Calculations with mBJ in VASP 6.6.1 were used to find the pressure at which AlF3 (R-3c) attains a band gap of 11.75 eV, within 0.02 eV. Before the present calculations, all structures had been relaxed using PBEsol. Results can be obtained at 0, 2.5, 5 and 10 GPa, and at no other settings.

The first run, at 0 GPa, gave 11.30 eV. With the first run placed at the end of the range and its value found to be too low, the settings on one side were excluded. The calculation at 2.5 GPa followed and gave 11.48 eV. By a linear estimate, the target is reached at about 6.2 GPa. The run at the nearest setting, 5 GPa, yielded 11.59 eV. A straight line through the last two runs reaches the target at about 8.6 GPa. The nearest available setting, 10 GPa, gave 11.76 eV. This lies within the tolerance, and the search was ended after four runs.